We want the biaxial strain in the (001) plane at which NiSi (Pnma) has a density of 6.343 g/cm³, to within 0.010 g/cm³. The runs below use LDA in SIESTA. Keep in mind that the calculations are available at -1.2, 0, +1.2 and +2.4 % and at no other settings.

At 0 %, the result is 6.267 g/cm³. The current value is too low, and stretching a crystal usually lowers its density. This points to −1.2 % as the next setting. The run gives 6.339 g/cm³. This falls inside the tolerance, so no further runs are needed. In total the search took two runs.